We look for a crystal among 13 crystals of space group Cm that contain phosphorus whose minimum direct gap is 0.39 eV, to within 0.04 eV. Each candidate is calculated separately with PBEsol, using SIESTA 5.4.2. The calculations used structures that had first been relaxed with r2SCAN. The following table gives the known mean atomic mass of the candidates.

| candidate | mean atomic mass (u) |
|---|---|
| Al3SbAsP | 51.43 |
| Ga2B3P2N3 | 27.58 |
| Ga3SbAsP | 72.80 |
| In2B3P2N3 | 36.60 |
| AlB3PN3 | 16.55 |
| AlGa2As2P | 57.87 |
| AlGa3P4 | 45.01 |
| GaIn3P4 | 67.26 |
| AlGaAsP | 50.65 |
| Al4AsP3 | 34.47 |
| Al2B3P2N3 | 19.04 |
| B3SbAsP | 43.35 |
| Al3GaP4 | 34.32 |

Previous results for crystals of space group Cm that contain phosphorus suggest a rule we can use here: a higher mean atomic mass mostly comes with a smaller minimum direct gap. We pick candidates accordingly. We begin with AlGa2As2P. Result: 1.39 eV. The value exceeds the target. A candidate with a higher mean atomic mass is Ga3SbAsP (72.80 u), and its result is 0.41 eV. This crystal is therefore the one we were looking for, and the search ends after two runs.